Calculations with PBEsol+DMFT, run in w2dynamics, are used here to find the strain along [001] under uniaxial stress that brings the quasiparticle mass enhancement of Al3Co4Ge (Pmmm) to 1.47 within 0.01. Before these calculations, the crystal structures had been relaxed with PBEsol. The DMFT results are for the paramagnetic state at 600 K. Runs are possible at -3, -2, -1 and 0 %, and at no other settings.

Starting at 0 %, the calculation gives 1.54. With the first run at a limit of the range and its value too high, the remaining candidates all lie on one side. Trying -1 % next gives 1.52. The last two points, joined by a straight line, suggest about -3.5 %. Taking the nearest setting, -3 %, the result is 1.44. By a linear estimate from the last two runs, the target lies near -2.2 %. The run at -2 %, the nearest setting available, gives 1.47. With that, the target of 1.47 is met within the tolerance after four runs.